This section searches for the share of S replaced by Se that brings the lattice parameter b of PtSnS4 (single layer) to 6.4943 Å, within 0.0100 Å. All runs use MACE-MPA-0 in MACE. For this question, the available settings are 0, 25, 50, 75 and 100 %, and we cannot compute any values in between.

The first run, at 100 %, gives 6.5695 Å.

I start at one end of the range, and the result is too high. This leaves settings on one side only. With 75 %, the value becomes 6.4898 Å.

Since the value is within the tolerance, the search ends.